**How the share of N replaced by P sets the lattice parameter a of BN (zinc blende)**

The aim here is to find the share of N replaced by P at which BN (zinc blende) has a lattice parameter a of 3.8896 Å, give or take 0.0500 Å, using calculations with PBE in Quantum ESPRESSO 7.5. Only certain settings are open to the calculations here, namely 0, 25, 50, 75 and 100 %.

At 75 %, the starting point, the result is 4.3383 Å. That is too high, and a single run does not show which way to go, so a second is made at 100 %. It gives 4.5464 Å. Drawing a straight line through the two most recent results puts the target near 21 %. We run at 25 %, the closest setting on offer, and get 3.8945 Å. Close enough to the target of 3.8896 Å, that result ends the search.